Target volume per atom in crystals of space group P6/mmm: candidate search

Target: a volume per atom of 9.7 Å³, within 0.3 Å³, among 11 crystals of space group P6/mmm. Candidates are calculated one at a time with r2SCAN+SOC in the unnamed plane-wave code.

Known mean atomic mass for all candidates:

```
candidate  mean atomic mass (u)
LaPd2                       117
Al2Mo                        50
In2Ni3Ag                     86
Al3Mo4                       66
CeIr5                       184
ZrP2                         51
In2Ni3Sn                     87
In2Ni3Au                    100
ZrC2                         38
CaCd2                        88
LaCu2                        89
```

Among crystals of space group P6/mmm, a higher mean atomic mass mostly goes with a larger volume per atom, according to earlier results. The search uses this. First candidate: In2Ni3Ag. Its volume per atom is 16.7 Å³. Too high. Next is ZrC2, with the lower mean atomic mass of 38 u, giving 9.8 Å³. With a target of 9.7 Å³, this crystal meets the criterion, and no further crystals are needed.